Calculations with PET-MAD-S 1.6 in UPET were used to find the biaxial strain in the (001) plane that brings the maximum zone-centre phonon frequency without LO shift of SnO2 (rutile) to 733.5 cm⁻¹ within 1.0 cm⁻¹. Calculations are available only at 0, +0.5, +1 and +1.5 %.

The first run, at 0 %, gives 760.2 cm⁻¹.

A value that is too high at the very end of the range leaves only the settings on one side to be tried, and the search accordingly moved to +1 %, where the result was 742.4 cm⁻¹.

From a straight line through the previous two runs, the target is expected at about +1.50 %. The next run was therefore made at +1.5 % and gives 733.8 cm⁻¹.

This is within the tolerance, and the search ends after three runs.